The aim is to find, among 15 crystals that contain phosphorus, one with a mean nearest-neighbour distance of 2.58 Å to within 0.02 Å. I compute the mean nearest-neighbour distance for one candidate at a time using PET-OMat-S in UPET. The mean atomic mass is already known for every candidate and is listed below.

```
candidate    structure  mean atomic mass (u)
LiPF6              R-3                  19.0
Al2InAsP2         Imm2                  50.9
CoNiP            P-62m                  49.5
Ga3SbPN           Imm2                  62.7
AlGa3As2P2          Pm                  56.0
Ga2InSbP2        I-4m2                  73.0
In4SbAsP2         Amm2                  89.7
Al2GaInAsP3       Pmm2                  50.8
AlGa5P6             Pm                  46.8
Ni2PBr           P-4m2                  57.1
FeMoBiP             Pm                  97.9
GaIn4As4P           Cm                  86.0
YPbPS           P4/mmm                  89.8
Ga2AsP              Pm                  61.3
Al2Ga3P5           R3m                  41.8
```

For crystals that contain phosphorus, earlier results indicate that the mean nearest-neighbour distance is mostly larger where the mean atomic mass is higher. This guides my choice.

A first calculation for Ga3SbPN yields 2.27 Å. Since the value is too low, the next candidate should have a higher mean atomic mass. I take In4SbAsP2 (89.7 u), which yields 2.64 Å. The last two results, joined by a straight line, place the target at a mean atomic mass of roughly 85.3 u. I take GaIn4As4P, whose mean atomic mass of 86.0 u is closest, and obtain 2.59 Å. This crystal is the one sought, as its value is close enough to 2.58 Å to meet the tolerance.